**Searching point defects in crystals that contain tin for a target maximum gap near the Fermi level**

Target: a maximum gap near the Fermi level of 1.70 eV, within 0.07 eV. Candidates: 9 point defects in crystals that contain tin. I calculate them one by one with GFN1-xTB, in tblite 0.8.0. Known distances to the site's neighbours of the candidates, from earlier calculations:

| candidate | crystal structure | defect | mean distance to neighbours (Å) |
|---|---|---|---|
| Si6SnC7 | R3m | 4.76% N | 1.95 |
| Si7SnC8 | F-43m | 3.12% As | 2.27 |
| Si7Ge8Sn | Cm | Sb-doped, cell of 32 atoms | 2.66 |
| Si5SnC6 | P3m1 | Al-doped, cell of 36 atoms | 2.06 |
| Si3SnC4 | P3m1 | Ge-doped, cell of 32 atoms | 2.00 |
| Si8GeSn | R3m | Bi-doped, cell of 40 atoms | 2.66 |
| Si4Ge5Sn | Cm | C-doped, cell of 30 atoms | 2.07 |
| Si4SnC5 | P3m1 | Ge-doped, cell of 30 atoms | 2.03 |
| Si5Ge6Sn | C2 | Sb-doped, cell of 48 atoms | 2.67 |

Earlier results for point defects in crystals that contain tin show that those with a larger distance to the site's neighbours mostly have a smaller maximum gap near the Fermi level. I use this to choose candidates. I start with Sb-doped Si7Ge8Sn. Its maximum gap near the Fermi level comes out at 0.27 eV. Below target. The next choice is Al-doped Si5SnC6, with a smaller distance to the site's neighbours of 2.06 Å, giving 1.72 eV. This is the crystal I was looking for.